The biaxial strain in the (0001) plane at which W3MoSe8 (P-6m2) reaches a target minimum direct gap

Which biaxial strain in the (0001) plane gives W3MoSe8 (P-6m2) a minimum direct gap of 1.20 eV, within 0.01 eV? We address this with GFN1-xTB calculations in tblite 0.8.0. Calculations are available only at -1, -0.5, 0, +0.5 and +1 %.

Our first run uses +0.5 % and returns 1.25 eV. The first value is too high. To learn which way to move, we run at -0.5 %. This gives 1.35 eV. A linear estimate from the last two runs points to about +1.00 %. We run the closest available setting, +1 %. This yields 1.20 eV. With this result inside the tolerance, the search stops.